# The share of Lu replaced by Sc at which LuIr (CsCl type) reaches a target lattice parameter a

At which share of Lu replaced by Sc does the lattice parameter a of LuIr (CsCl type) come to 3.3066 Å? We accept results within 0.0010 Å. The calculations use PBEsol in GPAW 26.7.0. Only the following settings are possible for the runs: 0, 6.25, 12.5 and 25 %.

The first result, at 0 %, is 3.3141 Å. The search started at one end of the range, and the result was too high. That leaves only the settings on one side. I chose 12.5 % for the next run. The result was 3.2995 Å. A straight line through the last two runs reaches the target at about 6.4 %. The nearest setting we can use is 6.25 %. It gives 3.3069 Å. That is close enough to the target of 3.3066 Å. The search stops here.